Using r2SCAN in the unnamed plane-wave code, I search for the biaxial strain in the (0001) plane that gives Ta4AlC3 (P6_3/mmc) an in-plane stress of −12.835 GPa, with a tolerance of 1.000 GPa. Runs are possible at -2.4, -1.2, +1.2 and +2.4 %, and at no settings outside this list.

The run at +2.4 % comes first and gives 11.291 GPa.

So far the result has been too high. More stretching needs more tensile stress, which is why I chose +1.2 % for the next run. The result was 6.029 GPa.

A linear estimate from the last two runs puts the target near −3.1 %, so I run at −2.4 %, the closest setting available. It gives −13.135 GPa.

The run at −2.4 % meets the target of −12.835 GPa with −13.135 GPa, after three runs in total.

I collect all of the runs in the following table, in the order in which they were made.

| strain (%) | in-plane stress (GPa) |
|---|---|
| 2.4 | 11.291 |
| 1.2 | 6.029 |
| −2.4 | −13.135 |